Which of 14 crystals that contain titanium has a maximum zone-centre phonon frequency without LO shift of 371.05 cm⁻¹, within 10.00 cm⁻¹? I calculate the maximum zone-centre phonon frequency without LO shift candidate by candidate with PET-OMat-S in UPET.

Before starting, I collect the known volume per atom of each candidate from earlier calculations in a table.

| candidate | structure | volume per atom (Å³) |
|---|---|---|
| TiNbAl2 | R-3m | 17.190 |
| TiNbPC | R3m | 13.369 |
| Ti2AlSn | P6_3/mmc | 18.686 |
| Ti3PtSi3Ge | Pm | 16.166 |
| TiCr4C5 | R-3m | 8.767 |
| TiTlCuN2 | P-4m2 | 16.788 |
| HfTi2N3 | Immm | 10.404 |
| Sr2TiNbO6 | P4/mmm | 13.022 |
| TiTa2CN2 | P-6m2 | 10.796 |
| Ti3VSi4 | Pmmm | 14.235 |
| Ti2AlCo2Ir | Amm2 | 13.557 |
| TiWSi2Ge2 | Amm2 | 14.807 |
| Ti6AlNi | Pm-3 | 15.860 |
| TiTaW2 | P4/mmm | 16.595 |

Earlier results for crystals that contain titanium show that those with a larger volume per atom mostly have a lower maximum zone-centre phonon frequency without LO shift. I use this to guide the choice of the next candidate.

The first candidate is Ti6AlNi, which gives 311.21 cm⁻¹.

The value is below the target. I move to TiWSi2Ge2, whose volume per atom is smaller (14.807 Å³), and obtain 311.66 cm⁻¹.

The last value is too low. I continue with Ti2AlCo2Ir, whose volume per atom of 13.557 Å³ is smaller, and get 371.08 cm⁻¹.

This is the crystal sought. The search is complete.